Using PET-OMat-S in UPET, we determine the share of Be replaced by Zn at which BeSiCS (single layer) attains a mean nearest-neighbour distance of 1.942 Å, to within 0.003 Å. We compute this quantity only at 0, 25, 50, 75 and 100 %.

A first calculation at 50 % gives 1.925 Å. The value falls short of the target. Since one run does not reveal the direction, we calculate a second point at 75 % and obtain 1.943 Å. The result meets the tolerance, and no further runs are needed. An interpolation between the calculated points reaches 1.942 Å exactly at about 73.6 %.